My aim in this section is to find the biaxial strain in the (001) plane at which Ba3HfTi2O9 (Pmm2) attains a minimum direct gap of 2.97 eV, to within 0.01 eV. The calculations were done with LAK, using VASP 6.6.1. The geometries come from an earlier relaxation with r2SCAN. The available data are limited to the settings -0.8, 0, +0.8 and +1.6 %.

A first calculation at 0 % yields 3.11 eV. As the value is too high and its dependence on the setting is not yet known, I made a second run at -0.8 %. It gives 3.18 eV.

From the last two runs, a linear estimate puts the target at roughly +1.60 %. At +1.6 %, the nearest available setting, the result is 2.97 eV. With this result inside the tolerance, no further runs are needed. The search took three runs.